We search 9 crystals that contain tantalum for one with a density of 7.28 g/cm³. A deviation of up to 0.20 g/cm³ is accepted. Each candidate is calculated in turn with PBE in SIESTA. The table below lists the mean atomic mass of each candidate. These values are already known.

```
candidate  structure  mean atomic mass (u)
TaVAl2O8          Cm                    34
Ta2NbN3     P6_3/mmc                    83
TaAgRu2      Heusler                   123
TaWMoAs3        P3m1                   114
TaMo3         P4/mmm                   117
Sr2TaInN4       C2/m                    66
TiTa2CrO8       Imm2                    49
TaNbCN          P3m1                    75
TaGe2           Pnma                   109
```

Earlier results for crystals that contain tantalum show a pattern. Those with a higher mean atomic mass mostly have a higher density. This guides our choice among them.

The first candidate is Ta2NbN3. Its density comes out at 12.55 g/cm³. This result is too high. A crystal with a lower mean atomic mass is tried next. That is TaVAl2O8, with a mean atomic mass of 34 u. It gives 4.93 g/cm³. Drawing a straight line through the two latest results gives a mean atomic mass of about 49 u. The nearest candidate left is TiTa2CrO8, with a mean atomic mass of 49 u. Its result is 7.23 g/cm³. The value meets the target of 7.28 g/cm³. The search ends with this crystal.